The goal is to find the strain along [0001] under uniaxial stress that brings the volume per atom of Mg2SiO4 (P-3m1) to 10.882 Å³, with a tolerance of 0.008 Å³. Each run is a MACE-MPA-0 calculation in MACE. Keep in mind that runs exist for -1, 0, +1 and +2 % only.

We start at -1 % and get 10.771 Å³. The current value is too low. We know that stretching a crystal usually gives it more volume. That points to +1 % as the next setting, and it gives 10.877 Å³. That is close enough to the target of 10.882 Å³, and we stop after two runs.